# Finding the strain along [11-20] under uniaxial stress that gives Ti6AlSiC4 (P-6m2) a chosen mean nearest-neighbour distance

The question is which strain along [11-20] under uniaxial stress gives Ti6AlSiC4 (P-6m2) a mean nearest-neighbour distance of 2.184 Å, with a tolerance of 0.001 Å. Runs with PET-OMAD-S in UPET settle it. The calculations cover only the settings -3, -2, -1 and 0 %.

We begin at 0 % and obtain 2.202 Å. So far the value is too high. Given that stretching a crystal usually moves its atoms apart, the search turns to -1 %, where the calculation yields 2.196 Å. The last two runs, joined by a straight line, point to roughly -3.0 %. We choose -3 %, the nearest available setting, and find 2.184 Å. The value falls within the tolerance, which concludes the search.